Using SIESTA 5.4.2 with revPBE, candidates among 12 crystals that contain magnesium are calculated one by one until one has an effective electron mass of 0.189 mₑ, within 0.010 mₑ.

Each candidate already has a calculated band gap. These are:

| candidate | band gap (eV) |
|---|---|
| Mg6TeS5 (P3m1) | 1.42 |
| Mg2ZnCdSe4 (Pm) | 1.70 |
| Mg3ZnCd2O6 (C2/m) | 1.38 |
| MgTe (wurtzite) | 2.50 |
| Mg2Hg2TeSe3 (Cm) | 0.46 |
| Mg3Cd2Te3Se2 (Cm) | 1.45 |
| MgRh2O4 (spinel) | 1.08 |
| MgZnF4 (Cmmm) | 5.15 |
| MgZnSi2O6 (Cm) | 3.10 |
| Mg2ZnCd3O6 (C2/m) | 0.66 |
| MgSiO3 (C2/m) | 4.05 |
| Mg4ZnO5 (I4/m) | 3.07 |

Guide for the choice: in earlier results for crystals that contain magnesium, band gap and effective electron mass mostly rise together.

For Mg3Cd2Te3Se2, taken first, the effective electron mass is 0.151 mₑ.

The result lies below the target. The next candidate therefore has a larger band gap: Mg2ZnCdSe4, at 1.70 eV, which gives 0.155 mₑ.

To bring the value up, MgTe is chosen (band gap 2.50 eV, larger). Result: 0.185 mₑ.

It meets the target of 0.189 mₑ. This is the crystal sought.